Lanthanum-doped crystals that contain oxygen with a given change in volume per atom

Target: a change in volume per atom of 2.16 % (within 0.20 %) among 8 lanthanum-doped crystals that contain oxygen. Candidates are calculated one at a time with r2SCAN using VASP 6.6.1.

Earlier calculations provide the distance to the site's neighbours for all candidates, as shown here.

| candidate | crystal structure | defect | mean distance to neighbours (Å) |
|---|---|---|---|
| YAlO3 | Imma | La-doped, cell of 40 atoms | 2.4327 |
| BaSrHfTiO6 | F-43m | La-doped, cell of 40 atoms | 2.7727 |
| ZrHfO4 | Cmmm | La-doped, cell of 24 atoms | 2.3363 |
| MgZn2O3 | P3m1 | La-doped, cell of 36 atoms | 2.3022 |
| TiO2 | I4_1/amd | La-doped, cell of 30 atoms | 2.3101 |
| Sc2Si2O7 | Fd-3m | La-doped, cell of 44 atoms | 2.2715 |
| YCuO2 | R-3m | La-doped, cell of 28 atoms | 2.4165 |
| MgZn3O4 | P3m1 | La-doped, cell of 32 atoms | 2.2409 |

The candidates are lanthanum-doped crystals that contain oxygen. Earlier results for lanthanum-doped crystals that contain oxygen indicate that a larger distance to the site's neighbours mostly comes with a smaller change in volume per atom, and this guides which candidate is tried.

The search begins with La-doped ZrHfO4, whose change in volume per atom comes out at 4.41 %. Too high: the search moves to a larger distance to the site's neighbours, choosing La-doped YCuO2 (2.4165 Å). The result is 2.42 %. Drawing a straight line through the last two results gives a distance to the site's neighbours near 2.4270 Å. La-doped YAlO3, with 2.4327 Å, is the closest left and gives 1.06 %. No untried candidate has a distance to the site's neighbours between 2.4165 Å and 2.4327 Å, the interval indicated by the search rule and the results obtained. The search stopped after three runs. Closest value: 2.42 %, for La-doped YCuO2.